**Searching crystals that contain aluminium for a target effective electron mass**

There are 11 crystals that contain aluminium to choose from. We want an effective electron mass of 0.29 mₑ, with a tolerance of 0.05 mₑ. VASP computes one candidate at a time with TPSS. The minimum direct gaps below are taken from earlier calculations, one per candidate.

```json
[
  {"candidate": "AlGaSbP", "structure": "Pmm2", "minimum direct gap (eV)": 0.5},
  {"candidate": "AlPS4", "structure": "I-4", "minimum direct gap (eV)": 2.8},
  {"candidate": "ScAlO3", "structure": "R3m", "minimum direct gap (eV)": 3.2},
  {"candidate": "Sc5AlN6", "structure": "R32", "minimum direct gap (eV)": 1.7},
  {"candidate": "AlBiO3", "structure": "R3m", "minimum direct gap (eV)": 2.8},
  {"candidate": "MgAl2O4", "structure": "spinel", "minimum direct gap (eV)": 5.4},
  {"candidate": "Al4SbAs3", "structure": "P-43m", "minimum direct gap (eV)": 0.8},
  {"candidate": "ZrAl2PbO6", "structure": "R32", "minimum direct gap (eV)": 2.8},
  {"candidate": "AlBP2", "structure": "R3m", "minimum direct gap (eV)": 1.6},
  {"candidate": "AlBN2", "structure": "Pca2_1", "minimum direct gap (eV)": 4.6},
  {"candidate": "Sc2AlInN4", "structure": "R3m", "minimum direct gap (eV)": 1.7}
]
```

For crystals that contain aluminium, minimum direct gaps and effective electron masses mostly rise together in earlier results. So a larger minimum direct gap points to a larger effective electron mass. The choice follows this rule.

The search begins with ZrAl2PbO6. It gives 1.32 mₑ. The result lies above the target. So we move to a smaller minimum direct gap. AlGaSbP, with 0.5 eV, gives 0.15 mₑ. A straight line through the last two results puts the target at a minimum direct gap of about 0.8 eV. Among those left, Al4SbAs3 comes nearest, at 0.8 eV. It gives 0.17 mₑ. Too low. The next candidate needs a larger minimum direct gap. We take AlBP2, at 1.6 eV. The result is 0.32 mₑ. This crystal meets the target of 0.29 mₑ. The search stops here.